Which of 11 crystals of three elements has a band gap of 2.606 eV, within 0.100 eV? The band gap is calculated with PBEsol in VASP, one candidate at a time. Geometries come from a prior relaxation with PBE. The known mean atomic masses of the candidates are listed below.

```
candidate,mean atomic mass (u)
NiRuSi2 (Pmn2_1),54
Mn3FeGe4 (R3),64
ZrGe2N4 (R3m),42
FePdB2 (I-4m2),46
Mg4ZnO5 (R-3m),24
YGa3O6 (R3),39
TiSiO4 (Cmmm),23
LuAlO3 (C2/m),50
Na3SbSe4 (I-43m),63
SrCaSn (Pnma),82
AlSbO4 (P3_121),35
```

Among crystals of three elements, a higher mean atomic mass mostly goes with a smaller band gap, according to earlier results. The choice of candidate follows this.

First up is FePdB2, with a result of 0.000 eV. The value falls short, so the next candidate has a lower mean atomic mass: Mg4ZnO5 (24 u), giving 3.139 eV. That lies above the target. Choosing a higher mean atomic mass leads to AlSbO4, at 35 u, which gives 2.579 eV. Its result matches the target of 2.606 eV within the tolerance, and the search stops after three runs.